Among 9 crystals that contain silicon, a crystal with a minimum direct gap of 2.227 eV, within 0.200 eV, was sought. The minimum direct gap was calculated for one candidate at a time with HSE06@PBE in GPAW. The calculations used crystal structures that had been relaxed with r2SCAN.

The following table lists the known mean atomic mass of each candidate.

| candidate | mean atomic mass (u) |
|---|---|
| Si3Sn (Cmcm) | 51 |
| SiGeO4 (F-43m) | 27 |
| Al2SiO5 (P-1) | 20 |
| Zn2SiGeP4 (Pc) | 44 |
| Y2SiGeO7 (Cm) | 36 |
| BeSiN2 (P3m1) | 16 |
| Si3GeO8 (P3m1) | 24 |
| Zr2Hf4SiGeO16 (P-4m2) | 52 |
| Si2GeO6 (C222) | 25 |

Earlier results for crystals that contain silicon show that those with a higher mean atomic mass mostly have a smaller minimum direct gap. This trend guided the choice of candidates. For Si2GeO6, the first candidate, the calculated minimum direct gap is 6.710 eV. Too high. Moving to a higher mean atomic mass, the next candidate is Si3Sn (51 u), which yields 0.989 eV. The linear estimate from the last two results is a mean atomic mass of about 45 u. The closest remaining candidate is Zn2SiGeP4, with 44 u, and it yields 2.102 eV. The result matches the target of 2.227 eV within the tolerance, so this is the crystal sought.